Let's find the biaxial strain in the (001) plane at which the Fermi velocity of TaRu (P4/mmm) hits 5.123 ×10⁵ m/s, within 0.030 ×10⁵ m/s. We use Quantum ESPRESSO with r2SCAN for each run. These calculations use structures that were relaxed with a different method, PBE. The list of possible settings is short: -2, -1, 0, +1 and +2 %. Nothing outside that list can be run.

We begin at +1 %, which gives 4.747 ×10⁵ m/s. That falls short of the target. Since one run can't show the direction, we also try 0 %, which gives 4.969 ×10⁵ m/s. Putting a straight line through the last two results puts the target at roughly -0.7 %. The closest setting is -1 %, and there we get 5.114 ×10⁵ m/s. This is close enough to 5.123 ×10⁵ m/s, and we can stop after three runs.

The table below lists every run from this section, in the order we ran them.

| strain (%) | mean Fermi velocity (×10⁵ m/s) |
|---|---|
| 1 | 4.747 |
| 0 | 4.969 |
| -1 | 5.114 |